Screening crystals of space group R-3m that contain oxygen by longitudinal speed of sound

The question was which of 10 crystals of space group R-3m that contain oxygen has a longitudinal speed of sound of 7.738 km/s, to within 0.200 km/s. I calculated the longitudinal speed of sound for one candidate at a time with PBEsol in VASP 6.6.1.

Here are the candidates with their mean atomic mass, which we already know:

\begin{tabular}{lr}
\hline
candidate & mean atomic mass (u) \\
\hline
LiScO2 & 20.97 \\
KGaO2 & 35.20 \\
Cs2Pb2O3 & 104.03 \\
Y4Hf3TiO14 & 52.86 \\
BaPbO2 & 94.13 \\
LiAlO2 & 16.48 \\
AlCuO2 & 30.63 \\
LaOF & 57.97 \\
Zn3CdO4 & 46.57 \\
ScAuO2 & 68.48 \\
\hline
\end{tabular}

Earlier results for crystals of space group R-3m that contain oxygen show that those with a higher mean atomic mass mostly have a lower longitudinal speed of sound, and I used that to guide the choice.

First up was Zn3CdO4, at 5.893 km/s. Being below the target, this pointed towards a lower mean atomic mass, so I took LiScO2 next, with a mean atomic mass of 20.97 u, and got 7.741 km/s. This crystal fits the target, so no further candidates needed checking.